### Crystals of four elements with a given formation energy

Which of 11 crystals of four elements has a formation energy of -1.7208 eV/atom, within 0.0900 eV/atom? The formation energy is calculated for one candidate at a time with PBE in GPAW 26.7.0.

Earlier calculations give the following mean nearest-neighbour distances for the candidates.

```
candidate	mean nearest-neighbour distance (Å)
Zn2InCuSe4 (I-42m)	2.48
Mg2SiGeN4 (Pc)	1.86
NbCoNiIr (Pmmm)	2.64
TiTaAl9W (Fmm2)	2.70
ZrHf2Ti2N5 (Cm)	2.19
Ba2TiSnO6 (P4mm)	2.16
Cs2GePbCl6 (P4/mmm)	2.94
Sn2PbTe2Se (P3m1)	3.13
NaHf2BiO6 (P4mm)	2.13
Hf2Ta3WC6 (C2)	2.23
ZnPb2Te2Se (I4mm)	2.85
```

In earlier results for crystals of four elements, those with a larger mean nearest-neighbour distance mostly showed a higher formation energy. Candidates are chosen with this in mind.

Calculation begins with NaHf2BiO6, whose formation energy is -2.5698 eV/atom. To raise the result, NbCoNiIr, with a larger mean nearest-neighbour distance of 2.64 Å, is calculated next: -0.3654 eV/atom. A straight line through the last two results puts the target at a mean nearest-neighbour distance of about 2.33 Å. Of those left, Hf2Ta3WC6 comes nearest (2.23 Å) and gives -0.6554 eV/atom. Too high, so the search turns to a smaller mean nearest-neighbour distance, choosing Ba2TiSnO6 (2.16 Å), which gives -2.6219 eV/atom. Too low, so the search turns to a larger mean nearest-neighbour distance, choosing ZrHf2Ti2N5 (2.19 Å), which gives -1.6732 eV/atom. This crystal is therefore the one sought, and the search ends.